The question here is which biaxial strain in the (0001) plane sets the density of Mg4CdTeS4 (R3m) to 3.016 g/cm³, within 0.007 g/cm³, and we answer it with PBE calculations in VASP 6.6.1. Only the settings -2, -1, 0, +1 and +2 % are open to calculation.

The search begins at 0 %, where the result is 3.036 g/cm³. The value so far is too high. Since stretching a crystal usually lowers its density, the next run moves to +1 %, which gives 3.000 g/cm³. Since 0 % and +1 % are adjacent settings whose results lie on either side of 3.016 g/cm³, and neither lies within the tolerance, the search stops here. It reports +1 % as the closest, with 3.000 g/cm³, and estimates from a straight line that the target corresponds to about +0.6 %.